The pressure is sought at which the effective electron mass of MgGeO2 (P4mm) comes to 0.792 mₑ, within 0.010 mₑ. The effective electron mass is calculated with PBE in SIESTA. Before these calculations, the structures had been relaxed with rev-vdW-DF2. Restriction: the setting is limited to 0, 1.5, 3 and 6 GPa.

Starting at 0 GPa: 0.735 mₑ. Since the first run already sat at an end of the range and came out too low, every remaining candidate lies on one side of it. Next: 3 GPa. Result: 0.818 mₑ. By a straight line through the last two points, the target lies at about 2.1 GPa. Next run at 1.5 GPa, the nearest possible setting, gives 0.770 mₑ. No setting meets the target. The neighbouring settings 1.5 GPa and 3 GPa give results on either side of 0.792 mₑ, but neither lies within the tolerance. The closer is 1.5 GPa, with 0.770 mₑ. Linear interpolation between the two results reaches the target at about 2.2 GPa.